This search asks which of 14 crystals that contain osmium reaches a volume per atom of 10.8 Å³, within 0.4 Å³. The volume per atom is computed for a single candidate at each step, with PBEsol in the unnamed plane-wave code. Below, each candidate is listed with its mean atomic mass, which we already know.

```
candidate           mean atomic mass (u)
OsAs2 (Pnnm)                      113.36
OsS2 (rutile)                      84.78
CsNaOs4O12 (I-4m2)                 61.60
ScOs2 (P6_3/mmc)                  141.81
LiOsSi2O6 (Fm-3m)                  34.93
HoOs2Sn2 (I4/mmm)                 156.56
Ru3OsAs8 (C2/m)                    91.07
Ba2InOsO6 (Fm-3m)                  67.57
HoOs2Ge2 (I4/mmm)                 138.13
OsSe2 (rutile)                    116.06
OsB2 (Pmmn)                        70.62
OsTeSe (Pmn2_1)                   132.27
Ba2AlOsO6 (Fm-3m)                  58.79
Al2Os6C (P4/mmm)                  134.15
```

For crystals that contain osmium, earlier results suggest a simple guide: a higher mean atomic mass usually comes with a larger volume per atom.

Our first calculation is for HoOs2Ge2, and it gives a volume per atom of 17.5 Å³. That is too high, so the next candidate should have a lower mean atomic mass: Ba2InOsO6, with 67.57 u. It gives 13.8 Å³. With the result above the target, the next choice is LiOsSi2O6, which has a lower mean atomic mass of 34.93 u. Its result is 10.7 Å³. This is close enough, so the search ends with this crystal after three runs.